## Finding the right strain along [100] under uniaxial stress for a target band gap of CsGeI2Br (Pmmm)

The question here: at what strain along [100] under uniaxial stress does the band gap of CsGeI2Br (Pmmm) reach 1.597 eV, within 0.004 eV? We answer it with PBE calculations in GPAW. Calculations can be done at -2, -1, 0, +1 and +2 % and at no other settings.

The first run, at +1 %, gives 1.637 eV. That is too high, and one run cannot tell us which way to go, so we try +2 % next. It gives 1.657 eV. A linear estimate from the last two points puts the target near −1.0 %, so we run at −1 %, the closest setting, and get 1.598 eV. This lands close enough to 1.597 eV, and we stop.